The task is to find, among 14 crystals that contain oxygen, one whose transverse speed of sound is 3.7 km/s, within 0.1 km/s. Candidates are calculated one after another with SevenNet-0 in SevenNet.

For each candidate, the mean atomic mass is known in advance:

```
candidate            mean atomic mass (u)
CaHfO2F2 (R3m)                      48.09
La2LuYO6 (Pm)                       63.77
ScInO3 (C2/m)                       41.55
GaInBi2O6 (P-6m2)                   69.85
CaMgNi4O8 (I-4)                     30.51
SrPbO3 (Imma)                       68.56
Mg4SiGeO8 (P3m1)                    23.28
Sc2Al3InCu3O12 (Cm)                 31.82
Ti4SN4O (Cm)                        29.56
La5YO9 (R3)                         61.83
Ba2TiRuO6 (Fm-3m)                   51.96
La2TiPbO6 (R-3)                     62.89
GaAgSn2O6 (R3)                      51.10
Ti3VO8 (Cm)                         26.88
```

We choose candidates with one rule in mind: in earlier results for crystals that contain oxygen, those with a higher mean atomic mass mostly had a lower transverse speed of sound.

The calculation for Ba2TiRuO6, our first candidate, gives a transverse speed of sound of 3.3 km/s.

The result is below the target, which points to a crystal with a lower mean atomic mass. For ScInO3, with a mean atomic mass of 41.55 u, the value obtained is 2.4 km/s.

ScInO3 does not follow the rule of thumb: its result lies further from the target. Other things besides the mean atomic mass matter, and the search continues. Because the result is too low, Mg4SiGeO8 is calculated next. Its mean atomic mass of 23.28 u is lower, and it yields 4.0 km/s.

A linear estimate based on the last two results gives a mean atomic mass of about 26.71 u. The closest remaining candidate, Ti3VO8 with 26.88 u, gives 3.7 km/s.

That matches the target within the tolerance. This crystal is the one we were looking for.